ReWMo2S8 (single layer): setting density of states near the Fermi level by strain along a shortest lattice vector under uniaxial stress

This search looks for the strain along a shortest lattice vector under uniaxial stress at which the density of states near the Fermi level of ReWMo2S8 (single layer) comes to 0.336 states/eV per atom, to within 0.005 states/eV per atom. LDA calculations, run in Quantum ESPRESSO 7.5. The crystal structures used here had been relaxed with r2SCAN. Only -2, -1, 0, +1 and +2 % are open for calculation.

First run at 0 % gives 0.378 states/eV per atom. Above target. One run does not show which way to go, so +2 % is tried next: 0.337 states/eV per atom. This is within tolerance of the target, so the search ends.